Sought: the pressure at which Zr2HfSiO8 (I-4) has a volume per atom of 9.94 Å³, within 0.04 Å³. Calculations with PET-OMAD-S in UPET 0.3.1. Runs are possible only at 0, 5, 10, 15 and 20 GPa.

At 0 GPa: 10.54 Å³. Current value: too high. Because pressure lowers the volume per atom, the search moves to 5 GPa and obtains 10.31 Å³. A straight line through the last two runs reaches the target at about 13.0 GPa. The nearest available setting, 15 GPa, gives 9.92 Å³. The search is complete after three runs, as this result lies within tolerance.